Problem: which of 10 films that contain oxygen has an electron affinity of 4.19 eV, within 0.10 eV? We calculate the electron affinity one candidate at a time, with LDA in GPAW. The geometries used here come from an earlier relaxation with PBEsol.

Before starting, we collect the band gap of each candidate. These results come from earlier calculations and appear in the table below.

```
candidate         crystal structure                     film  band gap (eV)
Ga2O3(0001)                    R-3c                    4.5 Å           2.42
Al2O3(0001)                       –  13 Å, Al at the surface           4.92
AgBiTeO(100)                 P4/nmm                    8.1 Å           0.24
MgZnCdO3(100)                  Imm2                    6.7 Å           1.07
BaTa2O6(100)                   Pbam                    9.1 Å           2.69
Zr3Se2O4(001)                     –   8 Å, Se at the surface           0.72
Hf3Sn3S10O2(110)                  –    8 Å, O at the surface           0.69
ZrHfO4(010)                       –   10 Å, O at the surface           3.35
Y2O3(0001)                    P-3m1                   17.3 Å           4.22
ZrTiPb2O6(010)                 Amm2                   16.0 Å           2.32
```

Among films that contain oxygen, a larger band gap mostly goes with a smaller electron affinity. This is known from earlier results. It helps us choose the next candidate.

The search begins with Hf3Sn3S10O2(110), which gives 5.41 eV. The last result lies above the target. We pick Ga2O3(0001), since its band gap of 2.42 eV is larger. Its result is 4.12 eV. This lies within the tolerance. The search therefore stops at this crystal.